### Choice of a crystal among crystals that contain copper by maximum zone-centre phonon frequency without LO shift

A maximum zone-centre phonon frequency without LO shift of 238 cm⁻¹, within 20 cm⁻¹, is the target for a search among 12 crystals that contain copper. The calculations use SevenNet-0 in SevenNet, one candidate after another. Known values of the mean atomic mass for all candidates:

```
candidate          mean atomic mass (u)
NiCu5Sn2 (Pmm2)                      77
NiCu2Ag (P2)                         73
CuPtO2 (R-3m)                        73
Al2NiCu (P3m1)                       44
CuBiTe2 (R-3m)                      132
CaCu2Sn2 (I4/mmm)                    81
YCuO2 (R-3m)                         46
AlCuO2 (R-3m)                        31
Ni3Cu3Sn2 (Pmm2)                     76
Co3Cu2Pt (Cmmm)                      83
KVCuN2 (P-4m2)                       36
Cu2SnPbTe4 (I-4)                    120
```

The search is guided by a trend seen in earlier results for crystals that contain copper: where the mean atomic mass is higher, the maximum zone-centre phonon frequency without LO shift is mostly lower.

First comes CuPtO2. Its maximum zone-centre phonon frequency without LO shift is 754 cm⁻¹.

To lower the result, a crystal with a higher mean atomic mass is taken: CuBiTe2 (132 u). Its result is 121 cm⁻¹.

A straight line through the last two results puts the target at a mean atomic mass of about 121 u. Of the crystals left, Cu2SnPbTe4 comes nearest (120 u) and gives 171 cm⁻¹.

The value is too low. With a lower mean atomic mass of 83 u, Co3Cu2Pt is next and gives 227 cm⁻¹.

This crystal meets the target of 238 cm⁻¹ within the tolerance and is the one that was looked for.